Finding a suitable mean nearest-neighbour distance among crystals of space group P2_1/c

The aim is to find, among 14 crystals of space group P2_1/c, a crystal with a mean nearest-neighbour distance of 2.3880 Å, allowing 0.0300 Å. Calculations with PET-MAD-S 1.6 in UPET are done for one candidate after another. We start from the mean atomic mass of the candidates, which is known and listed here.

```
candidate  mean atomic mass (u)
PdPtTe4                  135.32
RuSb4                    117.62
RuP4                      44.99
K2CO3                     23.03
ScAl2InO6                 30.97
Na2ZnS2                   35.10
IrSnSe                   129.97
RuAs4                     80.15
LiLa2TaO6                 56.17
TaSeN                     91.31
LiScN2Cl2                 25.14
TiSiGe                    49.53
LaAs2                     96.25
RhSi                      65.50
```

For crystals of space group P2_1/c, earlier results indicate that the mean nearest-neighbour distance is mostly larger where the mean atomic mass is higher. This relation helps in choosing which candidate to try.

We begin with K2CO3, for which the calculation gives 1.7702 Å. This is too low, so a crystal with a higher mean atomic mass is chosen next: LaAs2, with a mean atomic mass of 96.25 u. It gives 2.6738 Å. Fitting a straight line to the last two results places the target at a mean atomic mass of about 73.09 u. Among those left, RuAs4 with 80.15 u comes closest, and the calculation returns 2.4423 Å. From a linear estimate based on the last two results, the target should lie at a mean atomic mass near 76.37 u. The nearest remaining candidate, RhSi at 65.50 u, gives 2.4079 Å. This crystal is therefore the one being looked for, and the search stops.